# Tuning the volume per atom of Cu3AsS4 (P-43m) by biaxial strain in the (111) plane

We search for the biaxial strain in the (111) plane that brings the volume per atom of Cu3AsS4 (P-43m) to 18.24 Å³, with a tolerance of 0.03 Å³. Each run uses PBEsol in the unnamed plane-wave code. The choice of settings is limited to 0, +1, +2 and +3 %.

The search begins at +1 %, with a result of 18.06 Å³. The value so far is too low. Since stretching a crystal usually gives it more volume, the next run uses +3 %. It gives 18.45 Å³.

The linear estimate from the last two runs is about +1.9 %. We use the closest setting, +2 %, and get 18.25 Å³. The value is close enough to the target, so the search ends after three runs.